Crystals with the Heusler structure: picking a crystal by its transverse speed of sound

Among 12 crystals with the Heusler structure, you look for a transverse speed of sound of 3.39 km/s, with a tolerance of 0.06 km/s. The calculations run one by one in the unnamed plane-wave code with PBE. The table below lists the volume per atom of each candidate, taken from earlier calculations.

```
candidate	volume per atom (Å³)
TiCo2Mo	13.5
Li2TiAl	14.9
Al2CoNi	11.9
Hf2TiMo	19.2
TiAlNi2	12.8
TiAl2Pt	15.2
TiMn2Mo	13.2
Al2CoRu	12.6
Al2CoCu	12.4
NbWMo2	16.3
Al2NiRu	12.8
TiBeCo2	10.9
```

The choice follows a trend from earlier results for crystals with the Heusler structure. Where the volume per atom is larger, the transverse speed of sound is mostly lower. For TiAlNi2, the first candidate, you obtain 3.23 km/s. That is too low, so the next candidate has a smaller volume per atom: Al2CoCu, with 12.4 Å³. It gives 3.28 km/s. The result lies below the target. You move to a smaller volume per atom and pick Al2CoNi (11.9 Å³), which yields 3.60 km/s. After three runs, the search stops. The results and the search rule put the volume per atom of the wanted crystal between 11.9 Å³ and 12.4 Å³. No untried candidate falls in this window, so the search returns no crystal. Of all results, Al2CoCu comes closest, with 3.28 km/s.